# Which strain along [010] under uniaxial stress brings TiTa2Nb3C6 (Pm) to the wanted volume per atom?

Our target is a volume per atom of 10.931 Å³ for TiTa2Nb3C6 (Pm), within 0.010 Å³. We vary the strain along [010] under uniaxial stress and calculate each setting with r2SCAN in VASP 6.6.1. We restrict the search to -3.6, -2.4, -1.2 and 0 %, since the setup allows runs at these settings only.

Our first run uses 0 % and returns 11.048 Å³. The last run leaves the value too high. It is known that stretching a crystal usually gives it more volume. Accordingly, the next run takes -2.4 %, giving 10.900 Å³. The results at -2.4 % and 0 % bracket the target. We therefore try -1.2 %, between the two, and get 10.973 Å³. The target of 10.931 Å³ lies between the results for -2.4 % and -1.2 %, two neighbouring settings, but neither result falls within the tolerance. The closest is -2.4 %, with 10.900 Å³. A straight line between the two results reaches the target at about -1.9 %.